The question is at which pressure the density of SrZrAl2O6 (R32) equals 5.626 g/cm³, to within 0.020 g/cm³. It is answered by rigid-ion Morse calculations carried out in LAMMPS. Runs are available only at the following settings: 0, 4, 8 and 16 GPa.

Starting at 0 GPa, the result is 5.251 g/cm³. Because pressure raises the density, and the value obtained so far is too low, the search moves to 4 GPa. This run gives 5.357 g/cm³. From a linear estimate the target lies at about 14.2 GPa. At 16 GPa, the nearest available setting, the value is 5.634 g/cm³. At 16 GPa, with 5.634 g/cm³, the condition is fulfilled, and the search ends after three runs.